# Finding a crystal with a chosen surface energy among films that contain vanadium

Which of 9 films that contain vanadium has a surface energy of 0.726 J/m², within 0.080 J/m²? To find out, we calculate the surface energy of one candidate after another with PBEsol in Quantum ESPRESSO 7.5.

The following table lists the mean nearest-neighbour distance of each candidate, taken from earlier calculations.

| candidate | crystal structure | film | mean nearest-neighbour distance (Å) |
|---|---|---|---|
| Ti2VN3(110) | I4/mmm | 8.3 Å | 2.0086 |
| V2O5(010) | Pmmn | 11.6 Å | 1.6920 |
| HfTi2V2N5(001) | Immm | 7.5 Å | 1.9920 |
| Ta2V3Si(10-10) | P6_3/mmc | 4.2 Å | 2.4506 |
| VPd3(100) | I4/mmm | 3.8 Å | 2.5114 |
| VPt2(010) | Immm | 5.7 Å | 2.6375 |
| V2Al5(100) | P4/mbm | 9.0 Å | 2.6156 |
| V2FeRu(110) | P4/mmm | 6.2 Å | 2.4333 |
| VGeO4(100) | Cmmm | 9.5 Å | 1.8407 |

Earlier results for films that contain vanadium show that those with a larger mean nearest-neighbour distance mostly have a higher surface energy. This guides the choice of the next candidate.

The search begins with V2FeRu(110). Its calculated surface energy is 2.739 J/m².

The result lies above the target. We therefore move to a smaller mean nearest-neighbour distance and calculate V2O5(010) (1.6920 Å), which yields 0.695 J/m².

This is the crystal that was looked for, so the search ends here.